We want to find the share of Ga replaced by Gd at which Ga2O3 (C2/m) has a mean nearest-neighbour distance of 1.8920 Å, allowing 0.0100 Å either way. Each run is a calculation with HSE06 in the unnamed plane-wave code. Runs are available at 0, 25, 50, 75 and 100 % and at no other settings.

To begin, we try 75 %. The result is 2.0673 Å.

Since the value is too high and one run gives no direction, we probe at 25 %. This gives 1.8973 Å.

That result is close enough to 1.8920 Å, and we can stop.